Which of 13 crystals of space group P6_3/mmc has a maximum zone-centre phonon frequency without LO shift of 655.6 cm⁻¹ within 20.0 cm⁻¹? Candidates are calculated one after the other with PBEsol in VASP. Values of bulk modulus for each candidate, from earlier calculations, are listed below.

```
candidate  bulk modulus (GPa)
KCuTe                    33.2
Mg2Sn                    46.9
TiN                     240.6
Rb3Sb                    11.1
BaO                      62.8
KNbS2                    78.5
BaAgAs                   52.4
TaC                     269.9
RbTlTe2                  25.6
Cs3AgO                    7.9
Ti3AlN2                 189.3
HfTiSi                  148.8
Hf2InN                  159.9
```

For crystals of space group P6_3/mmc, earlier results indicate that a higher bulk modulus mostly goes with a higher maximum zone-centre phonon frequency without LO shift. The next candidate is chosen on this basis. Starting with Mg2Sn, the result is 245.1 cm⁻¹. Since the value is below the target, TiN is chosen next for its higher bulk modulus of 240.6 GPa. It yields 653.7 cm⁻¹. This meets the target of 655.6 cm⁻¹, so the search ends with this crystal after two runs.